Target volume per atom of P (black phosphorus): scan over isotropic strain

The question was at which isotropic strain the volume per atom of P (black phosphorus) would come to 15.75 Å³, with a tolerance of 0.04 Å³. Calculations with PBEsol in the unnamed code were used to answer it. Runs were limited to -3.57, -1.94, -0.19, 0 and +0.83 %, and the answer was sought among these settings only.

At +0.83 %, the first calculation gave 16.22 Å³.

Because a stretched lattice has more volume per atom, a value that was too high pointed towards 0 %. The run at 0 % gave 15.86 Å³.

A linear estimate from the last two runs put the target at about −0.25 %, so we ran at −0.19 %, the closest setting available. It gave 15.77 Å³.

That result was close enough to 15.75 Å³, so the search stopped after three runs.